Setting strain along [1-100] under uniaxial stress to reach a given density in SrGa2 (P6/mmm)

SrGa2 (P6/mmm): vary strain along [1-100] under uniaxial stress until the density is 4.90 g/cm³ (tolerance 0.01 g/cm³). Calculated with PBEsol using SIESTA. Runs are available only at 0, +1.5, +3 and +4.5 %.

First run at 0 % gives 5.00 g/cm³.

Because stretching a crystal usually lowers its density, a value that is too high calls for a step toward +3 %. Run at +3 %: 4.91 g/cm³.

This is within the tolerance around the target of 4.90 g/cm³, so the search ends here after two runs.